Crystals that contain carbon with a given minimum direct gap

For 8 crystals that contain carbon, the question is which one has a minimum direct gap of 2.5 eV within 0.1 eV. Runs use PBE with CP2K, one crystal at a time. Before these calculations, all structures had been relaxed with LDA.

For every candidate the mean atomic mass is available beforehand:

```
candidate       mean atomic mass (u)
Si5SnC6 (P3m1)                 27.60
HfSiC2 (Pm)                    57.65
Zr3Si5C8 (P-4)                 31.89
Si4SnC5 (R3m)                  29.11
TiSi7C8 (P3m1)                 21.28
NaCNO (R3m)                    16.25
Al2CO (P-6m2)                  20.49
Si7GeC8 (P3m1)                 22.83
```

Earlier results for crystals that contain carbon show that those with a higher mean atomic mass mostly have a smaller minimum direct gap. This trend guides the choice of candidates, and it applies only to crystals that contain carbon.

1. Si7GeC8 comes first and gives 3.1 eV.
2. The next candidate, Si5SnC6, has a higher mean atomic mass of 27.60 u and gives 2.4 eV.

This crystal is the one that was looked for. No further candidates are checked.